# Finding the biaxial strain in the (001) plane at which AlIn3P4 (P-43m) reaches a target electronic permittivity

We search for the biaxial strain in the (001) plane at which the electronic permittivity of AlIn3P4 (P-43m) equals 9.106 within 0.010, using r2SCAN in the unnamed plane-wave code. Runs can only be done at -2.4, -1.2, +1.2 and +2.4 %. Nothing in between is available.

The first run, at +1.2 %, gives 8.996. Too low so far, and one run alone gives no direction. At -2.4 %, the second run yields 8.840. A straight line through the two latest runs crosses the target at about +3.7 %. The run at +2.4 %, nearest to this, gives 9.111. That is close enough to the target of 9.106, so the search stops here after three runs.